At which biaxial strain in its plane does the film height of InSbTe3 (single layer) reach 7.22 Å, within 0.01 Å? This is determined by calculations with PET-OMat-S in UPET. No settings other than -1.5, -0.75, 0, +0.75 and +1.5 % were considered in the calculations.

At 0 %, the first run yields 7.11 Å. As the value is too low and a single run gives no direction, a further run at +1.5 % is required. It gives 7.01 Å. A linear estimate through the last two results gives about -1.65 %. The closest available setting, -1.5 %, is used next and yields 7.22 Å. This value lies within the tolerance, so the search was concluded after three runs.